Among 14 crystals that contain phosphorus, the aim is to find one with a bulk modulus of 78 GPa, within 5 GPa, by calculating the bulk modulus with PET-OMAD-S in UPET for one candidate after another. The mean nearest-neighbour distance of each candidate is known from earlier calculations and is listed below.

| candidate | mean nearest-neighbour distance (Å) |
|---|---|
| In6Sb2AsP3 (P3m1) | 2.6075 |
| Al4Sb3P (P-43m) | 2.5128 |
| Ba2PCl (R-3m) | 3.1958 |
| AlGa2In3P6 (Cm) | 2.4033 |
| GaB4P2N3 (R3m) | 1.6639 |
| Al2B3P4N (Cm) | 1.8574 |
| TaNb5P6 (Pmm2) | 2.5223 |
| YScP2O8 (I-4m2) | 1.6644 |
| In6AsP5 (Pm) | 2.5511 |
| Sr3VPO8 (R3m) | 1.8200 |
| Al4AsP3 (P-43m) | 2.3841 |
| In8As7P (Pm) | 2.6139 |
| Ti4Sb2AsP (P2/m) | 2.5267 |
| Cd4P6ICl (C2) | 2.4137 |

Earlier results for crystals that contain phosphorus show that those with a larger mean nearest-neighbour distance mostly have a lower bulk modulus, which guides the choice among these candidates.

The search starts with YScP2O8, which gives 147 GPa.

Since the result is too high, the next candidate has a larger mean nearest-neighbour distance. This is Al4AsP3, at 2.3841 Å, and it gives 78 GPa.

Since this is within the tolerance of the target value, this crystal is the one that was looked for, found after two runs.